So we have 11 crystals that contain bismuth to pick from. Target Young's modulus: 171 GPa, tolerance 5 GPa. Calculations are MACE-MPA-0 in MACE, one crystal at a time. We already know the volume per atom of each candidate from earlier calculations. Here they are.

| candidate | volume per atom (Å³) |
|---|---|
| PdPt3BiSb7 (R3) | 23.9 |
| MgTiBi2O6 (R-3) | 12.8 |
| Ba2ScBiO6 (Fm-3m) | 15.3 |
| YV2BiO8 (I-4) | 12.8 |
| Sc2AlBiO6 (R-3) | 12.6 |
| RbLi6BiO6 (R-3m) | 11.5 |
| ZnInNiBi (P3m1) | 20.9 |
| Lu2BiSb (R-3m) | 29.0 |
| SmYAu2Bi4 (P4mm) | 27.1 |
| Ga7BiAs3N3 (R3m) | 19.7 |
| TaCd2BiO6 (R-3) | 14.2 |

Earlier results for crystals that contain bismuth show a pattern. Those with a larger volume per atom mostly have a lower Young's modulus. We use that to pick the next candidate.

Start with SmYAu2Bi4. It comes out at 47 GPa. The value is too low, so we move to a smaller volume per atom. We take Sc2AlBiO6 (12.6 Å³) and get 171 GPa. Good. This is the crystal we wanted.